We search 9 point defects in crystals that contain oxygen for a gap between filled and empty levels of 0.08 eV, within 0.01 eV, running rVV10 in the unnamed code for one candidate at a time. The candidates and their change in volume per atom, as found in earlier calculations, are these:

\begin{tabular}{lrrr}
\hline
candidate & crystal structure & defect & change in volume (\%) \\
\hline
BiSbAs2O8 & Pm & Si-doped, cell of 36 atoms & -1.92 \\
SrBi2O4 & C2/m & Se-doped, cell of 28 atoms & 9.43 \\
MoO3 & P2\_1/m & Ag-doped, cell of 32 atoms & 1.20 \\
PbO & P6\_3mc & Sb-doped, cell of 32 atoms & -1.04 \\
VClO & Pmmn & 12.5\% Se, +1.5\% biaxial strain in the (001) plane & 0.75 \\
PdN2O6 & P2\_1/c & Si-doped, cell of 36 atoms & 2.77 \\
PbSeO3 & P2\_1/m & Au-doped, cell of 30 atoms & 0.31 \\
AgNO2 & Imm2 & C-doped, cell of 32 atoms & -0.15 \\
WMoO6 & Pm & Nb-doped, cell of 32 atoms & 0.52 \\
\hline
\end{tabular}

We choose candidates with one rule in mind: in earlier results for point defects in crystals that contain oxygen, those with a larger change in volume per atom mostly had a larger gap between filled and empty levels.

We start with Si-doped PdN2O6. Its gap between filled and empty levels comes out as 0.22 eV. The value is above the target. A smaller change in volume per atom is therefore sought, and Ag-doped MoO3 (1.20 %) is calculated next, giving 0.08 eV. This crystal meets the target, and the search ends after two runs.